**Finding the biaxial strain in the (001) plane that gives NbO2 (I4_1/amd) a target density**

The question addressed here is what biaxial strain in the (001) plane gives NbO2 (I4_1/amd) a density of 5.69 g/cm³, to within 0.01 g/cm³. Each step is a calculation with RPBE, carried out in SIESTA. The available settings are limited to -1.5, -1, -0.5 and 0 %.

At -1 %, the starting point, the result is 5.74 g/cm³. The current value is too high, and stretching a crystal usually lowers its density. The search therefore continued with 0 %, which produced 5.64 g/cm³. Drawing a straight line through the last two results puts the target near -0.50 %. At -0.5 %, the nearest setting available, the value is 5.69 g/cm³. This is within the tolerance of the target, so the search ends here.